Identification of a crystal with a specified maximum gap near the Fermi level among mercury-doped crystals

The aim is to identify which of 15 mercury-doped crystals has a maximum gap near the Fermi level of 1.814 eV, within 0.100 eV. The maximum gap near the Fermi level is calculated for one candidate at a time with HSE06 in the unnamed code. Values of distance to the site's neighbours from earlier calculations are given for all candidates in the following table.

| candidate | crystal structure | defect | mean distance to neighbours (Å) |
|---|---|---|---|
| ZnCdSi2P4 | I-4 | Hg-doped, cell of 40 atoms | 2.52 |
| ZnCdSi2As4 | I-4 | Hg-doped, cell of 64 atoms | 2.63 |
| Mg2ZnSe2S | Cmc2_1 | Hg-doped, cell of 48 atoms | 2.60 |
| BeCdGe2P4 | I-4 | Hg-doped, cell of 40 atoms | 2.50 |
| AlAgTe2 | I-42d | Hg-doped, cell of 32 atoms | 2.81 |
| ZnTe | P6_422 | Hg-doped, cell of 24 atoms | 2.84 |
| CdSe | wurtzite | Hg-doped, cell of 36 atoms | 2.67 |
| In3CuAs2Te2 | P-4m2 | Hg-doped, cell of 32 atoms | 2.82 |
| CdTe | wurtzite | Hg-doped, cell of 36 atoms | 2.84 |
| CaAl2O4 | P2_1/m | Hg-doped, cell of 56 atoms | 2.14 |
| TiZnO3 | R-3 | Hg-doped, cell of 40 atoms | 2.32 |
| ZnAg2I4 | Pmn2_1 | Hg-doped, cell of 28 atoms | 2.82 |
| Ag2SiTe3 | Cmc2_1 | Hg-doped, cell of 36 atoms | 2.88 |
| Li2O | antifluorite | Hg-doped, cell of 48 atoms | 2.35 |
| BP | wurtzite | Hg-doped, cell of 72 atoms | 2.31 |

For mercury-doped crystals, earlier results indicate that the maximum gap near the Fermi level is mostly smaller where the distance to the site's neighbours is larger. The candidates are chosen on this basis. The search begins with Hg-doped CdTe, giving 1.435 eV. Being below the target, the result points to a smaller distance to the site's neighbours. For Hg-doped In3CuAs2Te2 (distance to the site's neighbours 2.82 Å), the calculation gave 0.327 eV. Against the expected trend, Hg-doped In3CuAs2Te2 moved the value further from the target. Factors other than the distance to the site's neighbours therefore play a part, and the search goes on. To bring the value up, the next pick had a smaller distance to the site's neighbours. It was Hg-doped ZnCdSi2P4, whose distance to the site's neighbours was 2.52 Å, and the result was 2.136 eV. Joining the last two results by a straight line, the target corresponds to a distance to the site's neighbours of approximately 2.57 Å. The calculation for Hg-doped Mg2ZnSe2S, the nearest remaining candidate at 2.60 Å, gave 3.303 eV. Contrary to expectation, Hg-doped Mg2ZnSe2S gave a result further from the target, so the distance to the site's neighbours cannot serve as the sole guide. Further candidates are considered. To bring the value down, the search moved to a larger distance to the site's neighbours: Hg-doped AlAgTe2, with 2.81 Å, gave 1.877 eV. The value falls within the tolerance, so the search was stopped at this crystal.